The task is to find, among 11 crystals of space group Cm, one with a band gap of 1.458 eV, to within 0.100 eV. Each candidate needs its own LDA calculation in CP2K 2026.2. Before these calculations, another method, PBEsol, relaxed the structures. Here is the known mean atomic mass of each candidate.

```
candidate,mean atomic mass (u)
Al3Ga2BN6,26.3
Al2In2As3P,67.4
Mg3Hg3Se4S2,87.9
Y3Al2InN6,43.3
Y3AlGaN5,43.3
YInN2,57.9
LaBi3O8,74.5
Al7BN8,19.5
Ca2MgCd3Sb4,92.9
CdH2O2,29.3
Ni8Si7Ge,46.2
```

For crystals of space group Cm, previous calculations show that mean atomic mass and band gap mostly move in opposite directions. A higher mean atomic mass thus points to a smaller band gap, and we choose accordingly. Ni8Si7Ge comes first, with a band gap of 0.000 eV. That is too low, so the next candidate has a lower mean atomic mass: Al7BN8, with 19.5 u. It gives 4.194 eV. Since the value exceeds the target, Y3Al2InN6 comes next, with a higher mean atomic mass of 43.3 u. It gives 1.409 eV. The value is close enough to 1.458 eV, so this crystal is the answer.